## Finding the biaxial strain in the (11-20) plane at which GaInN2 (P3m1) reaches a chosen minimum direct gap

For GaInN2 (P3m1), the question is what biaxial strain in the (11-20) plane gives a minimum direct gap of 0.27 eV, within 0.02 eV. Runs at different settings were calculated in VASP 6.6.1 with r2SCAN. Calculations can only be carried out at the following settings: -3, -1.5, 0, +1.5 and +3 %.

The search starts at 0 %, where the result is 0.66 eV.

This is higher than the target. To see which direction helps, a second run is made at +1.5 %, with a result of 0.47 eV.

The last two results suggest, using a straight line, that the target lies at about +3.1 %. The run at +3 %, the nearest available setting, gives 0.27 eV.

With this value inside the tolerance, the search is finished.